# Finding the biaxial strain in the (110) plane that gives Ga3AlN4 (P-43m) the wanted band gap

We look for the biaxial strain in the (110) plane that brings the band gap of Ga3AlN4 (P-43m) to 3.66 eV, to within 0.03 eV, calculating with HSE06@PBE in GPAW. Before these calculations, the structures were relaxed with a different method, LDA. Only the settings 0, +1, +2 and +3 % were available for the calculations.

The search begins at 0 %, with a result of 3.84 eV. Because the starting setting was already at the edge of the range, a result that is too high leaves the search with only one direction to move in. Trying +1 % next gives 3.65 eV. That is close enough to the target of 3.66 eV, and the search stops after two runs.